**Adjustment of strain along [0001] under uniaxial stress to reach the required density of Ga2In2AsN3 (P3m1)**

Target: a density of 6.233 g/cm³ for Ga2In2AsN3 (P3m1), tolerance 0.005 g/cm³. Variable: strain along [0001] under uniaxial stress. Calculations: r2SCAN in VASP 6.6.1. Calculations can be carried out for -1.6, -0.8, 0, +0.8 and +1.6 % only, and at no other setting.

The first run, at -0.8 %, gives 6.280 g/cm³.

Status: too high. Because stretching a crystal usually lowers its density, the search moves to +0.8 %, which yields 6.234 g/cm³.

This satisfies the tolerance, so no further runs are needed. Total: two runs.